**Search for the pressure that gives GaCuO2 (Cmc2_1) a target lattice parameter b**

The question is at which pressure the lattice parameter b of GaCuO2 (Cmc2_1) reaches 5.8478 Å, within 0.0010 Å. Calculations with PBEsol in Quantum ESPRESSO answer it. No runs can be made at settings other than 0, 2.5, 5, 7.5 and 10 GPa.

At 0 GPa, the first run gives 5.8392 Å.

The first run used a setting at one end of the range. Its result was too low. Only settings on one side now remain. The next run uses 2.5 GPa. It gives 5.8442 Å.

A straight line through the last two runs reaches the target at about 4.3 GPa. The nearest available setting is 5 GPa. It gives 5.8481 Å.

This lies within the tolerance. The search ends after three runs.

The table below lists all runs described above, in the order in which they were made.

| pressure (GPa) | b (Å) |
|---|---|
| 0 | 5.8392 |
| 2.5 | 5.8442 |
| 5 | 5.8481 |